Locating a target density for ZnTe (zinc blende) by scanning the biaxial strain in the (110) plane

We determine the biaxial strain in the (110) plane at which the density of ZnTe (zinc blende) reaches 5.734 g/cm³ within 0.006 g/cm³, using rSCAN calculations in GPAW 26.7.0. Within this study, simulations are restricted to -1.5, -1, -0.5 and 0 %.

Initially, at 0 %, the value is 5.662 g/cm³. Because stretching a crystal usually lowers its density, a result that is too low points to -1 % as the next setting. This run gives 5.737 g/cm³. This value is within the tolerance, and the search stops here after two runs. An interpolation between the runs places the exact value of 5.734 g/cm³ near -0.960 %.